## Search over pressure for a chosen volume per atom in BaLa2TiO6 (R32)

The aim is to find the pressure at which the volume per atom of BaLa2TiO6 (R32) reaches 16.48 Å³, to within 0.09 Å³. The volume per atom is calculated with PW91 in SIESTA. Calculations are available only at the following settings: 0, 2, 4 and 8 GPa.

At 0 GPa, the first run yields 18.24 Å³. Because pressure lowers the volume per atom, a value that is too high points the search towards 4 GPa, where the result is 17.24 Å³.

On a straight line through the two latest runs, the target falls at about 7.0 GPa. At 8 GPa, the nearest setting, the value is 16.48 Å³. This value is acceptable, being within the tolerance, and the search concludes with three runs in all.